The task is to find, among 14 films with (010) faces, a crystal with an electron affinity of 0.8 eV, within 0.1 eV. Each candidate is calculated in turn with PBE in CP2K.

Earlier calculations give the band gap of each candidate, listed below.

| candidate | crystal structure | film | band gap (eV) |
|---|---|---|---|
| AlGaIn2Sb4(010) | Cm | 6.8 Å | 0.23 |
| Al2In3As4P(010) | Cm | 8.4 Å | 1.31 |
| Al2GaSb3(010) | Imm2 | 19.8 Å | 0.61 |
| Sc2GaN3(010) | Immm | 4.5 Å | 1.37 |
| Ge5Te4S(010) | Cm | 4.2 Å | 0.84 |
| AlAgSeS(010) | Cc | 12.2 Å | 1.67 |
| In3SbAsP(010) | Imm2 | 6.6 Å | 0.29 |
| Pb5TeS4(010) | C2/m | 4.3 Å | 1.64 |
| AlGa2P2N(010) | Cm | 5.5 Å | 0.79 |
| Si2GeN4(010) | P2_1/m | 7.4 Å | 0.85 |
| Ba2TaBiO6(010) | C2/m | 6.1 Å | 2.83 |
| Si3GeC4(010) | Cm | 5.7 Å | 0.53 |
| ZrHf2TiO8(010) | Cmm2 | 6.8 Å | 3.36 |
| Cs4RbF5(010) | C2/m | 8.5 Å | 4.09 |

Earlier results give us a hint for films with (010) faces. Those whose band gap is larger mostly have an electron affinity that is smaller, so we pick candidates with that in mind.

Our first calculation is for Pb5TeS4(010), and it gives an electron affinity of 3.2 eV. With the result above the target, the next choice is Cs4RbF5(010), which has a larger band gap of 4.09 eV. Its result is 0.8 eV. That lies close enough to 0.8 eV, so this is the crystal the search was meant to find.